**On the biaxial strain in the (100) plane required for a given mean nearest-neighbour distance of MoP2 (Cmc2_1)**

At what biaxial strain in the (100) plane does the mean nearest-neighbour distance of MoP2 (Cmc2_1) reach 2.244 Å, to within 0.003 Å? This question is addressed here by calculations with PBEsol in the unnamed plane-wave code. The set of settings at which calculations were possible is limited to -2, -1, 0, +1 and +2 %.

A first run is made at 0 %, giving 2.264 Å. At this stage the result is too high. It is known that stretching a crystal usually moves its atoms apart, and the search therefore moves to -1 %. This setting gives 2.250 Å. Since the last step fell short, the next run proceeds further in the same direction, to -2 %. It gives 2.234 Å. The search ends without a suitable setting. Although 2.244 Å lies between the results for -2 % and -1 %, which are adjacent among the available settings, both fall outside the tolerance. Of these, -1 % comes closest, giving 2.250 Å, and a straight line between the two results would reach the target near -1.4 %.

A summary of all runs, in the sequence in which they were made, is provided below.

| strain (%) | mean nearest-neighbour distance (Å) |
|---|---|
| 0 | 2.264 |
| -1 | 2.250 |
| -2 | 2.234 |